# The pressure required for a chosen lattice parameter c in NbBiO4 (I-4m2)

At which pressure does the lattice parameter c of NbBiO4 (I-4m2) come to 11.2232 Å, to within 0.0400 Å? We answer this question with r2SCAN calculations in VASP. Runs may be carried out at 0, 5, 10, 15 and 20 GPa, and at no other settings.

The first run, at 0 GPa, gives 11.9026 Å. As the value found so far is too high and pressure usually shortens the lattice parameters, the search continues with 10 GPa. The result at this setting is 11.5177 Å. From a linear estimate based on the last two runs, the target should be reached at about 17.7 GPa. The run at 20 GPa, the nearest possible setting, gives 11.1995 Å. The result therefore meets the target within the tolerance. In total, three runs were needed.